### Tuning the density of SiC3 (P-4m2) through the biaxial strain in the (001) plane

It is to be determined at which biaxial strain in the (001) plane a density of 3.059 g/cm³ ± 0.009 g/cm³ is obtained for SiC3 (P-4m2). GFN1-xTB calculations are run in tblite for this. The runs are restricted to 0, +1.5, +3 and +4.5 %.

The first run is made at 0 %, and 3.243 g/cm³ is obtained. Because stretching a crystal usually lowers its density, a value that is too high indicates on which side the next setting should lie. The setting +3 % was taken and yielded 3.119 g/cm³.

From a straight line through the last two results, the target is expected near +4.5 %. The run is made at +4.5 % and gives 3.061 g/cm³. The result lies close enough to the target, and no further runs are needed. In total, three runs were made.